Search of crystals of space group Imm2 that contain phosphorus by band gap

Goal: a band gap of 1.416 eV, within 0.060 eV. Candidates: 9 crystals of space group Imm2 that contain phosphorus. Method: PBE+D3(BJ) in GPAW, one candidate per run. Relaxation of the structures was done earlier, with PBE. The candidates and their known mean atomic mass are listed here.

| candidate | mean atomic mass (u) |
|---|---|
| Ga3As2P | 65 |
| Ga3Sb2P | 81 |
| AlGaInP3 | 51 |
| Ga3Bi2P | 110 |
| Ga3BiSbP | 95 |
| Al3As2P | 44 |
| Al2Ga3As3P2 | 55 |
| Ga3In2P5 | 59 |
| GaIn2As2P | 80 |

Earlier results for crystals of space group Imm2 that contain phosphorus show that a higher mean atomic mass mostly goes with a smaller band gap. We use this to choose.

The first candidate is Al2Ga3As3P2. Its band gap comes out as 1.262 eV. This is too low, so we need a lower mean atomic mass. AlGaInP3 has 51 u. Its result is 1.408 eV. So this is the crystal we wanted. It meets 1.416 eV.